Which of 9 crystals of space group P-3m1 has a minimum direct gap of 2.13 eV, within 0.07 eV? The minimum direct gap is calculated with TPSS in VASP, one candidate at a time.

For each candidate, the volume per atom from previous calculations is given in the table below.

```
candidate	volume per atom (Å³)
Hf2N2O	11.83
Lu2InN3	12.56
CaCd2Sb2	29.04
Hf2GeN4	13.76
K2PtC2	24.58
Li6I3N	19.99
SrCd2As2	26.16
Sc2InN3	11.94
Rb2PtC2	27.11
```

Among crystals of space group P-3m1, those with a larger volume per atom have mostly had a smaller minimum direct gap in earlier results, and the search uses this as a guide.

First, Rb2PtC2 is calculated. Its minimum direct gap is 1.17 eV.

Since the value falls short of the target, a crystal with a smaller volume per atom is chosen next. This is Li6I3N, at 19.99 Å³, which gives 2.19 eV.

At 2.19 eV, the result for Li6I3N meets the target. In total, two runs were made.